**Searching point defects in crystals that contain tantalum for a wanted defect formation energy**

Among 11 point defects in crystals that contain tantalum, which one has a defect formation energy close to 17.607 eV? We accept anything within 0.300 eV. Each run is a PBEsol calculation in VASP 6.6.1.

Here is the maximum shift of a host atom of each candidate. We know these from earlier calculations.

| candidate | crystal structure | defect | max. shift of a host atom (Å) |
|---|---|---|---|
| TaAlO4 | C2/m | Ta-on-Al antisite, cell of 36 atoms | 0.4 |
| TaBiSN2 | P-6m2 | N vacancy (4-fold site), cell of 29 atoms | 0.2 |
| Ta3NbO10 | Pm | Nb-on-Ta antisite (site 3 of 3), cell of 28 atoms | 0.0 |
| TiTaNbN3 | P-6 | Ta vacancy, cell of 35 atoms | 0.2 |
| TaN | NiAs type | H interstitial, cell of 37 atoms | 0.1 |
| HfTaN2 | P-6m2 | N vacancy, cell of 35 atoms | 0.1 |
| Ta2W2CN | P2/m | N vacancy, cell of 23 atoms | 0.0 |
| TaSiC2 | P6_3mc | Si-on-C antisite (next to 3 Si and 1 Ta), cell of 32 atoms | 0.6 |
| TaWMo2N4 | P3m1 | Mo-on-Ta antisite, cell of 32 atoms | 0.0 |
| Ba2LaTaO6 | C2/m | Ta interstitial, cell of 31 atoms | 0.7 |
| Ta2Cd2O7 | Fd-3m | Ta vacancy, cell of 43 atoms | 0.8 |

Earlier results for point defects in crystals that contain tantalum show a trend. Those with a larger maximum shift of a host atom mostly have a higher defect formation energy. We use this to guide the choice. The first candidate is the H interstitial in TaN. Its defect formation energy comes out at 1.328 eV. Below target. We go to the Ta vacancy in Ta2Cd2O7, with its larger maximum shift of a host atom of 0.8 Å, and get 17.813 eV. This is close enough. The Ta vacancy in Ta2Cd2O7 comes out at 17.813 eV. In total we needed two runs.